Our goal is a minimum direct gap of 4.659 eV for SrCl2 (fluorite), within 0.008 eV, and the setting we can change is the thickness of a film with (110) faces. We find it by running PBEsol calculations in the unnamed code. It helps to know from the start that runs are possible only at 7.3, 12.2, 17.1 and 22 Å and at no setting in between.

Our first calculation is at 7.3 Å, and the result is 4.407 eV. With 12.2 Å, the next run gives 4.609 eV. We chose this setting because the first run, made at one end of the range, gave a value that was too low, which leaves only the settings on one side.

The last step went the right way but not far enough, so the next run is at 17.1 Å, further on. It gives 4.662 eV. We have reached 4.659 eV within the tolerance, and the search ends here.